The task is to pick, from 13 crystals of two elements, one with an entropy at 298 K of 42.4 J/(K·mol of atoms), allowing 1.0 J/(K·mol of atoms) either way. The entropy at 298 K of each candidate is calculated with PET-OMAD-S in UPET, one at a time. Earlier calculations already give the mean nearest-neighbour distance of each candidate, as listed in the following table.

| candidate | structure | mean nearest-neighbour distance (Å) |
|---|---|---|
| AlOs | CsCl type | 2.59 |
| CoSi | P2_13 | 2.30 |
| AlIr | CsCl type | 2.59 |
| CaCl2 | fluorite | 2.87 |
| CsF | rock salt | 2.97 |
| In3Pd2 | P-3m1 | 2.73 |
| TiSi2 | Cmcm | 2.49 |
| Al2Cu | Cmcm | 2.66 |
| Al3Ag | Cmmm | 2.84 |
| YAl2 | cubic Laves | 2.92 |
| LaPb3 | Cu3Au type | 3.47 |
| Ti2Ag | I4/mmm | 2.80 |
| TiMo2 | I4/mmm | 2.68 |

To choose among the candidates, we relied on a trend seen in earlier results for crystals of two elements: a larger mean nearest-neighbour distance mostly goes with a higher entropy at 298 K.

We start with LaPb3. Its entropy at 298 K is 57.6 J/(K·mol of atoms).

That is too high. The next candidate should have a smaller mean nearest-neighbour distance, so we choose CsF, with 2.97 Å, and obtain 47.1 J/(K·mol of atoms).

If the result changes linearly with the mean nearest-neighbour distance through the last two points, the target lies at about 2.75 Å. We therefore take In3Pd2, whose mean nearest-neighbour distance of 2.73 Å is the closest left, and get 42.1 J/(K·mol of atoms).

This is the crystal we were looking for, so the search ends here after three runs.